Search over biaxial strain in the (100) plane for a target density in Na6BiSbO8 (P2)

Using PBEsol in VASP, we searched for the biaxial strain in the (100) plane that brings the density of Na6BiSbO8 (P2) to 4.985 g/cm³, with a tolerance of 0.020 g/cm³. The set of settings we were able to run comprises -4.5, -3, -1.5 and 0 % and nothing else.

Our starting point was 0 %, where the calculation gave 4.864 g/cm³. Since stretching a crystal usually lowers its density, and the value found so far was too low, the search shifted to -3 %, where the result was 5.090 g/cm³. A straight line through the last two runs reaches the target at about -1.6 %. The nearest available setting is -1.5 %, and the run there gave 4.975 g/cm³. That is close enough to the target of 4.985 g/cm³, and no further runs were needed.